**Search over biaxial strain in the (0001) plane for a set volume per atom of Ti (hcp)**

Aim: find the biaxial strain in the (0001) plane at which Ti (hcp) has a volume per atom of 17.626 Å³ (tolerance 0.030 Å³). Method: r2SCAN, run in the unnamed code. Calculations are limited to the settings -1.6, -0.8, 0, +0.8 and +1.6 %.

Began at 0 % and got 17.307 Å³. +1.6 % next, because the value is too low and stretching a crystal usually gives it more volume. Result: 17.640 Å³.

That meets the target of 17.626 Å³ within tolerance. No further runs needed. By interpolation between the runs, the setting for exactly 17.626 Å³ is about +1.533 %.